Calculations with PBE in SIESTA are used to find the pressure at which ScAlBi2O6 (P4/mmm) has a minimum direct gap of 1.13 eV, to within 0.01 eV. The geometries were taken from an earlier relaxation with r2SCAN. No settings other than 0, 4, 8 and 16 GPa were considered in the runs.

A first run at 8 GPa gives 1.11 eV.
With the value too low and only one run available, the direction is unknown. A second run is therefore made at 0 GPa, giving 1.04 eV.
The value moved away from the target with the last step. The setting is taken to the other side, to 16 GPa, and gives 1.17 eV.
The results for the neighbouring settings 8 GPa and 16 GPa bracket the target of 1.13 eV, and no setting in between is available. Neither is within the tolerance. 8 GPa is closest, with 1.11 eV. By linear interpolation the target corresponds to about 10.7 GPa.